This section asks one question. What biaxial strain in the (001) plane gives CoPdSbAs (Pmm2) a volume per atom of 16.80 Å³, within 0.03 Å³? Runs with PBEsol in VASP 6.6.1 settle it. The calculations can be done at -2.4, -1.2, 0, +1.2 and +2.4 % only.

At +2.4 %, the first run yields 16.96 Å³. The value so far is too high. It is known that stretching a crystal usually gives it more volume. The next run therefore used 0 % and gave 16.66 Å³. A straight line through the last two runs reaches the target at about +1.1 %. The nearest available setting is +1.2 %. It gives 16.81 Å³. The value falls within the tolerance. The search took three runs in all.